Film height of GeSn2Se4S2 (sheet) as a function of share of Se replaced by As

Target: a film height of 3.27 Å ± 0.04 Å for GeSn2Se4S2 (sheet). Parameter varied: share of Se replaced by As. Method: SevenNet-l3i5, SevenNet. Calculations can be carried out at the following settings only: 0, 8.33, 12.5 and 25 %.

Run 1, at 12.5 %, gives 3.50 Å.

With the result above the target and only one point available, a probe at 0 % follows and yields 3.25 Å. With this result inside the tolerance, the search is concluded.